In this example, runs with rev-vdW-DF2 in CP2K are made at different settings of pressure until the volume per atom of PtReS4 (P2/m) lies within 0.1 Å³ of 17.8 Å³. The admissible settings are 0, 1, 2 and 4 GPa, and no values between them are computed.

The search starts at 0 GPa. The result there is 18.1 Å³. So far the value is too high. It is known that pressure lowers the volume per atom. The search therefore moves to 2 GPa, with the result 17.5 Å³. The last two results, joined by a straight line, meet the target at about 1.0 GPa. At 1 GPa, the available setting closest to this, the result is 17.8 Å³. The target is reached within the tolerance after three runs, and the search ends here.

All runs described above are collected in the following table in the order of execution.

| pressure (GPa) | volume per atom (Å³) |
|---|---|
| 0 | 18.1 |
| 2 | 17.5 |
| 1 | 17.8 |